Searching among crystals of space group P3m1 for a given volume per atom

One at a time, candidates from 15 crystals of space group P3m1 are calculated with PBEsol in SIESTA 5.4.2, until one shows a volume per atom of 18.0 Å³ within 0.6 Å³.

The table below gives the mean atomic mass of every candidate, which is known in advance.

| candidate | mean atomic mass (u) |
|---|---|
| Ge7C | 65.05 |
| MnMoAsP | 64.20 |
| GePb2C | 124.76 |
| Al7Si7Ge2 | 33.17 |
| AlGa2P3 | 43.23 |
| Zr2TiPb3O9 | 66.39 |
| CdZnS2 | 60.48 |
| AlGaInSb3 | 96.13 |
| AlBSbAs | 58.62 |
| MgCd3TeSe3 | 90.76 |
| Si3GeO8 | 23.74 |
| Hf2SiGeO8 | 48.81 |
| GaInAsP | 72.61 |
| MgZn2Te3 | 89.64 |
| AlInSbP | 73.63 |

Among crystals of space group P3m1, a higher mean atomic mass has mostly gone with a larger volume per atom in earlier results, and the search uses this as a guide. The search starts with Al7Si7Ge2, whose volume per atom comes out as 22.4 Å³. That is too high, so a crystal with a lower mean atomic mass comes next: Si3GeO8, whose mean atomic mass is 23.74 u. It gives 18.3 Å³. This is the crystal the search was looking for, found after two runs.